# Among crystals of space group R3m, one crystal with the wanted band gap

Among 12 crystals of space group R3m, the search is for a crystal with a band gap of 3.316 eV, allowing 0.200 eV. Each candidate's band gap is computed in turn with G0W0@PBE in VASP 6.6.1. Before these calculations, the structures were relaxed with a different method, r2SCAN. As a guide, the following table gives the mean atomic mass of each crystal, already known.

```
candidate,mean atomic mass (u)
AlInAs2,72.9
NaSeCN,32.0
RbClO3,33.8
CsGeI3,117.2
KPO3,23.6
SnPbSeS,109.2
RbGeI3,107.8
KGeI3,98.5
MgZnO2,30.4
Al2SbP,51.7
NaGeI3,95.3
Bi3AsSe3,134.1
```

Previous results for crystals of space group R3m reveal that the mean atomic mass and the band gap tend to move in opposite directions, those with a higher mean atomic mass mostly having a smaller band gap. This helps to narrow the search.

For KPO3, the first crystal examined, the result is 6.356 eV.

Since the value is too high, the next candidate should have a higher mean atomic mass. AlInAs2, with 72.9 u, gives 1.271 eV.

The target should lie near a mean atomic mass of 53.1 u, by a straight line through the last two results. Al2SbP has 51.7 u, the nearest value left. The calculation gives 1.222 eV.

Despite its mean atomic mass, Al2SbP leaves the value further from the target than before. The guide is imperfect, and the search goes on from here. Since the value is too low, the next candidate should have a lower mean atomic mass. MgZnO2, with 30.4 u, gives 3.433 eV.

That matches the target of 3.316 eV, so this crystal is the one being looked for.